# Finding the strain along [001] under uniaxial stress at which HfGe2SnO8 (I-4) reaches a given minimum direct gap

The task is to find the strain along [001] under uniaxial stress at which HfGe2SnO8 (I-4) has a minimum direct gap of 2.352 eV, within 0.008 eV, using PBEsol in SIESTA. Calculations are available only at the following settings: -1.6, -0.8, 0, +0.8 and +1.6 %.

Starting at 0 %, the value comes out as 2.310 eV. Since the value is too low and its trend unknown, a second run is made at -0.8 %. It yields 2.351 eV. The value falls inside the tolerance around the target, 2.352 eV, and the search ends.